We next determine the share of Se replaced by Te that gives Ge2SeS (Pmc2_1) a volume per atom of 24.1 Å³, within 0.1 Å³, through a series of rev-vdW-DF2 calculations in VASP 6.6.1. Runs are available at 0, 25, 50, 75 and 100 % and at no other settings.

Beginning at 50 %, we find 23.5 Å³. That falls short of the target. To find out which way the setting should move, we ran a second calculation at 0 %, which gives 22.1 Å³.

A straight line through the last two runs reaches the target at about 71 %. The nearest available setting is 75 %, which gives 24.1 Å³. This meets the target of 24.1 Å³ within the tolerance, which concludes the search.

The following table brings together each of these runs in the order they were made.

```json
[
  {"share replaced (%)": 50, "volume per atom (Å³)": 23.5},
  {"share replaced (%)": 0, "volume per atom (Å³)": 22.1},
  {"share replaced (%)": 75, "volume per atom (Å³)": 24.1}
]
```